Among 15 crystals of space group I-4m2, the aim is to find one with a mean nearest-neighbour distance of 2.0062 Å, within 0.0400 Å, by calculating the mean nearest-neighbour distance with PBE in VASP 6.6.1 for one candidate after another.

The table below lists the mean atomic mass, already known, for each candidate.

<table>
<tr><th>candidate</th><th>mean atomic mass (u)</th></tr>
<tr><td>MgCd2Te3</td><td>105.3</td></tr>
<tr><td>YTaO4</td><td>55.6</td></tr>
<tr><td>CoSbO4</td><td>40.8</td></tr>
<tr><td>TiIrO4</td><td>50.7</td></tr>
<tr><td>GaGe</td><td>71.2</td></tr>
<tr><td>GaSb2As2P</td><td>82.3</td></tr>
<tr><td>MgCd2Se3</td><td>81.0</td></tr>
<tr><td>MgCd2S3</td><td>57.6</td></tr>
<tr><td>ZrHfSe4</td><td>97.6</td></tr>
<tr><td>RbCd2AsTe</td><td>102.6</td></tr>
<tr><td>FeCoPt2</td><td>126.2</td></tr>
<tr><td>Zr2TiSnO8</td><td>39.8</td></tr>
<tr><td>ZrHfS4</td><td>66.3</td></tr>
<tr><td>TaAl2Ni</td><td>73.4</td></tr>
<tr><td>Mg5TeS4</td><td>37.7</td></tr>
</table>

Since earlier results for crystals of space group I-4m2 show a higher mean atomic mass mostly going with a larger mean nearest-neighbour distance, the candidates are chosen accordingly. To begin with, MgCd2S3 is calculated and yields 2.5177 Å. Since the result is too high, the next candidate has a lower mean atomic mass. This is Zr2TiSnO8, at 39.8 u, and it gives 1.9246 Å. On a straight line through the two latest results, the target lies near a mean atomic mass of 42.2 u. Among the remaining candidates, CoSbO4 (40.8 u) is closest and yields 1.9437 Å. The value falls short, so the choice falls on a higher mean atomic mass: TiIrO4 (50.7 u) yields 1.9800 Å. This ends the search: TiIrO4 gives 1.9800 Å, after four runs.